Strain along [100] under uniaxial stress as a control on the minimum direct gap of Si3Ge3N8 (Pm)

Which strain along [100] under uniaxial stress gives Si3Ge3N8 (Pm) a minimum direct gap of 4.71 eV, within 0.01 eV, is the question here, and calculations with HSE06@PBE in GPAW settle it. The crystal structures rest on a relaxation with PBE, carried out before the present calculations. Runs are available at -0.5, 0, +0.5 and +1 % and at no other settings.

The first run, at +0.5 %, gives 4.65 eV. The first value is too low, but the way up is not yet clear. A run at −0.5 % gives 4.70 eV. This is within the tolerance of the target value, so the search ends.